One at a time, candidates from 10 crystals that contain nitrogen are calculated with PBE in VASP 6.6.1 until one shows a band gap of 1.70 eV, within 0.10 eV.

The table below lists the mean nearest-neighbour distance of each candidate, taken from calculations made earlier.

| candidate | structure | mean nearest-neighbour distance (Å) |
|---|---|---|
| TaN | NiAs type | 2.2192 |
| Y2ScInN4 | Cccm | 2.3526 |
| ZrTaNbN3 | Imm2 | 2.2110 |
| TaNbAl2N4O2 | P1 | 1.8366 |
| Nb4CN4 | I4/m | 2.1115 |
| HfTiSi2N4O2 | P1 | 1.7464 |
| Ti3Si3N8 | Pm | 1.7920 |
| Nb3CN2 | Immm | 2.1868 |
| Hf5GeN8 | I-4 | 1.9789 |
| Ga2InN3 | I4/mmm | 2.1028 |

Previous results for crystals that contain nitrogen show mean nearest-neighbour distance and band gap mostly moving in opposite directions, those with a larger mean nearest-neighbour distance having a smaller band gap. This guides the selection. TaNbAl2N4O2 is taken first, with a result of 2.84 eV. This is too high, so a crystal with a larger mean nearest-neighbour distance comes next: Ga2InN3, with a mean nearest-neighbour distance of 2.1028 Å. It gives 0.17 eV. The last two results, joined by a straight line, point to a mean nearest-neighbour distance of about 1.9503 Å. The next candidate is Hf5GeN8, whose mean nearest-neighbour distance of 1.9789 Å comes closest, and it gives 1.78 eV. It is thus the crystal that was looked for.